**Search over strain along [001] under uniaxial stress for a chosen transverse strain of FeNiPdPt (Pmmm)**

Which strain along [001] under uniaxial stress brings the transverse strain of FeNiPdPt (Pmmm) to 0.73 %, give or take 0.07 %? The answer comes from PBE calculations in GPAW 26.7.0. At present, the runs are limited to -2, -1, +1 and +2 %.

The search opens with a run at +2 %, which gives −0.68 %. The value so far is too low. Since a crystal that is stretched in one direction usually shrinks across it, the next run uses −1 %, which gives 0.37 %. The last two runs, joined by a straight line, point to about −2.0 %. The nearest setting available is −2 %, and it gives 0.75 %. Since this lies within the tolerance of the target, no further runs are needed.